Volume per atom of AlCu2Sn3 (Fmm2) as a function of strain along [010] under uniaxial stress

The question is at which strain along [010] under uniaxial stress the volume per atom of AlCu2Sn3 (Fmm2) comes to 18.942 Å³ to within 0.009 Å³. It is answered by calculations with r2SCAN in the unnamed plane-wave code. The protocol allows calculations at -3.6, -2.4, -1.2 and 0 % and at no intermediate or further settings.

The first run is made at 0 % and gives 19.084 Å³.

The current result is too high. It is known that stretching a crystal usually gives it more volume, so the search moves to −2.4 %, where the value is 18.943 Å³.

The result agrees with the target of 18.942 Å³ to within the tolerance, so the search is complete after two runs.